# The biaxial strain in the (100) plane at which ZnAl4Pd (I422) reaches the volume per atom I was after

Using PET-OMat-S in UPET 0.3.1, I looked for the biaxial strain in the (100) plane at which the volume per atom of ZnAl4Pd (I422) equals 16.270 Å³ to within 0.020 Å³. Only the following settings could be computed: -1.2, 0, +1.2 and +2.4 %.

I started at -1.2 % and got 16.089 Å³. So far the value was too low. It is well established that stretching a crystal usually gives it more volume, so the next setting to try was 0 %, and it gave 16.256 Å³. This falls within the tolerance, and I stopped there.